The question is at which pressure the lattice parameter c of AlBN2 (P-3m1) reaches 12.5918 Å, within 0.0800 Å. I answered it with PET-OMAD-S+D3(BJ) calculations in UPET 0.3.1. The choice is limited to 0, 1.5, 3, 4.5 and 6 GPa, so any answer has to be one of those.

I started at 4.5 GPa, which gives 12.2245 Å. The value so far is too low. Since pressure usually shortens the lattice parameters, the next setting to try is 1.5 GPa, and that gives 12.9315 Å. A linear estimate from the last two runs says about 2.9 GPa. So the next run is at 3 GPa, the nearest available, giving 12.5856 Å. That meets the target within the tolerance, and the search ends here.